There are 15 crystals that contain nitrogen to choose from. We want one whose Young's modulus is 446.1 GPa, to within 10.0 GPa. The Young's modulus is calculated for each candidate in turn, with UPET 0.3.1 at the PET-OMat-S level.

The formation energy of every candidate is already known from earlier calculations. Here they are.

| candidate | formation energy (eV/atom) |
|---|---|
| GaIn4N5 (R3m) | −0.03 |
| Ta3Nb5N8 (P3m1) | −1.17 |
| Ta4W2CN5 (Pm) | −0.80 |
| Nb7MoN8 (P2/m) | −0.82 |
| TiNb2MoN4 (P2/m) | −0.96 |
| YAlInN3 (P3m1) | −0.76 |
| ZrTa4N5 (P-6m2) | −1.25 |
| Ti2Mo2CN (Imm2) | −0.63 |
| Ta2W3CN4 (P-6m2) | −0.47 |
| W3MoN4 (P3m1) | −0.19 |
| Mg3Zn3N4 (P2/m) | −0.34 |
| TaWCN (P-6) | −0.39 |
| CrMo3N4 (P2/m) | −0.49 |
| Mg2CrMoN4 (P-3m1) | −0.83 |
| AlN (rock salt) | −1.29 |

We pick candidates using earlier results for crystals that contain nitrogen. In that group, a higher formation energy mostly means a lower Young's modulus.

First up is YAlInN3, with a Young's modulus of 209.6 GPa.

Too low. We move to a lower formation energy and try AlN (−1.29 eV/atom). The result is 441.3 GPa.

This crystal matches the target within the tolerance. The search is done.